At which pressure does the change in volume per atom of Sn3Se4S2 (R3) come to −1.44 %, within 0.20 %? We answered this with PET-MAD-S 1.6+D3(BJ) calculations in UPET. Only 0.5, 1, 1.5 and 2 GPa are available as settings for the runs.

A first calculation at 2 GPa yields −5.09 %. An extreme setting was tried first. It gave a value that was too low, which left settings on one side only. The second run, with 1 GPa, gave −2.85 %.

The linear estimate is 0.37 GPa. The nearest setting we can use is 0.5 GPa. It gives −1.53 %. The search stops here, since the result matches −1.44 % within the tolerance.